## Finding the pressure that gives PH2SeC8F3 (P-1) a chosen minimum direct gap

Our question is at what pressure the minimum direct gap of PH2SeC8F3 (P-1) reaches 1.756 eV, allowing a tolerance of 0.030 eV. To answer it, we run calculations with HSE06+D3 in VASP. Only 0, 1.5, 3 and 6 GPa are available as settings for the runs, and any answer must be chosen from among them.

A first run at 3 GPa gives us 1.962 eV. The value is above the target. Since one run does not show the direction, we try 1.5 GPa next and get 2.092 eV.

Using a straight line through the last two points, we estimate that the target lies at about 5.4 GPa. The run at 6 GPa, the nearest available setting, yields 1.764 eV. That result is close enough to the target, 1.756 eV, and the search ends after three runs.